Target: a mean nearest-neighbour distance of 2.5950 Å for CuGe4Te2Se3 (I4mm), within 0.0008 Å. The setting varied is pressure, and each run uses r2SCAN in VASP 6.6.1. No settings other than 0, 1, 2, 3 and 4 GPa are available for calculation.

A first run at 4 GPa yields 2.5877 Å. So far the value is too low. It is known that pressure usually brings the atoms closer together. Accordingly, 3 GPa is tried next and gives 2.5902 Å. Drawing a straight line through the last two results gives about 1.1 GPa, so the next run is at 1 GPa, the nearest setting. It gives 2.5985 Å. From the last two runs, a linear estimate places the target at roughly 1.8 GPa. The run at 2 GPa, the nearest setting, yields 2.5947 Å. That meets the target of 2.5950 Å within the tolerance, and the search stops after four runs.